We have 9 crystals that contain lead and want one with a formation energy of −1.915 eV/atom, give or take 0.070 eV/atom. The formation energy is calculated with PBEsol, using Quantum ESPRESSO, for one crystal at a time.

For every candidate we already know the mean atomic mass, as the following table shows.

\begin{tabular}{lr}
\hline
candidate & mean atomic mass (u) \\
\hline
SrZr2PbO6 (Amm2) & 57.3 \\
CdPbSe2 (R-3m) & 119.4 \\
CdPb3Te3Se (Amm2) & 149.5 \\
Pb3Se2S (Immm) & 135.3 \\
ZnPbTe2 (P3m1) & 131.9 \\
SnPb2TeSe2 (I4mm) & 136.4 \\
GeSnPb3C3 (R3m) & 106.1 \\
BaZrPb2O7 (Imma) & 68.6 \\
CsKPbO3 (P2\_1/m) & 71.2 \\
\hline
\end{tabular}

Earlier results for crystals that contain lead show that those with a higher mean atomic mass mostly have a higher formation energy. We use this to guide the choice. Our first calculation is for SrZr2PbO6, with a result of −2.971 eV/atom. To bring the result up, we pick a crystal with a higher mean atomic mass, namely GeSnPb3C3 at 106.1 u. The calculation gives 1.104 eV/atom. From the last two results, a straight line suggests a mean atomic mass of roughly 69.9 u. Among the candidates still open, CsKPbO3 is closest with 71.2 u. It gives −1.303 eV/atom. A straight line through the last two results puts the target at a mean atomic mass of about 62.3 u. Of the candidates left, BaZrPb2O7 comes nearest, with 68.6 u, and it gives −1.911 eV/atom. This crystal meets the target of −1.915 eV/atom within the tolerance, so it is the one we were looking for. The search took four runs.